For Si2GeSnO8 (Immm), the aim is to find the shear strain between [001] and [100] at which the mean nearest-neighbour distance becomes 1.8293 Å, within 0.0007 Å. This was done with MACE-MPA-0, using MACE 0.3.16. I should say that runs are possible at 0, +1.5, +3 and +4.5 % and at nothing in between.

Starting at 0 %, the result was 1.8427 Å. Next comes +3 %, with a result of 1.8339 Å. The reason for this choice is that the first run, at an end of the available settings, gave a value that was too high, which leaves only one side open. The linear estimate from the two latest runs is about +4.6 %. At +4.5 %, the nearest setting available, the result was 1.8288 Å. This result is close enough to 1.8293 Å, so no further runs are needed. The search took three runs in total.

I have collected all of these runs in the table below, kept in the order in which they were made.

| strain (%) | mean nearest-neighbour distance (Å) |
|---|---|
| 0 | 1.8427 |
| 3 | 1.8339 |
| 4.5 | 1.8288 |